The task is to find the biaxial strain in the (0001) plane at which Zn3HgS4 (P3m1) has a band gap of 1.915 eV. A result within 0.004 eV counts. We use HSE06 in the unnamed code. The crystal structures were relaxed beforehand, with r2SCAN. The available settings are -2, -1, 0, +1 and +2 %. No values in between can be computed here.

First try: -2 %. This gives 1.804 eV. We started at the extreme setting. The value was too low. So we can only move in one direction, and -1 % comes next. It gives 1.851 eV. Fit a straight line to the last two points. The target falls at roughly +0.4 %. So we run at 0 %, the nearest setting. We get 1.884 eV. A linear estimate from the last two runs puts the target near +0.9 %. We take the closest setting we have, +1 %. The result is 1.904 eV. A linear estimate gives about +1.6 %. We pick +2 %, the closest available setting. The run gives 1.913 eV. That meets the tolerance. No further runs are needed.